In this exercise we look for the biaxial strain in the (001) plane at which MgSnO2 (P2_1/m) has a band gap of 1.65 eV, within 0.01 eV. The calculations are done with PBEsol in VASP 6.6.1. Runs are available only at -1.5, -1, -0.5 and 0 %, and no intermediate settings may be used.

Our first run is made at 0 %, and it gives 1.71 eV. The first run sat at the very edge of the available settings, and its value came out too high. That leaves only one direction in which to move, so the next run uses −1 %. The result is 1.64 eV. The result lies within the tolerance, and the search for 1.65 eV is complete after two runs. Interpolation between the calculated points puts the setting for exactly 1.65 eV at roughly −0.857 %.